Goal: a minimum direct gap of 3.885 eV for La2MgTiO6 (P2_1/c), within 0.007 eV, set by strain along [100] under uniaxial stress. All runs are mBJ calculations in VASP 6.6.1. Geometries come from an earlier relaxation with PBE. Runs are possible only at 0, +1, +2 and +3 %.

Run 1 is at 0 %: 4.026 eV. The first run already used a setting at the end of the range, and its value came out too high. That leaves only the settings on one side of it, so the next run uses +1 %. It gives 3.980 eV. From a straight line through the last two points, the target lies near +3.1 %. At +3 %, the nearest setting, the result is 3.883 eV. The target is met within the tolerance, which ends the search.